We look for the biaxial strain in the (001) plane at which In2AsP (Pm) has a density of 5.095 g/cm³. A deviation of up to 0.008 g/cm³ is accepted. Each run is a PBEsol calculation with VASP 6.6.1. Only the settings 0, +0.8, +1.6 and +2.4 % are available for runs.

Run 1 is at 0 % and gives 5.207 g/cm³.

The last result is too high. The relevant physics is that stretching a crystal usually lowers its density. +0.8 % lies on the side this suggests. Its result is 5.151 g/cm³.

From a linear estimate, the target lies at about +1.60 %. We pick +1.6 %, the nearest available setting, and get 5.094 g/cm³.

This value is close enough to the target of 5.095 g/cm³. The search took three runs.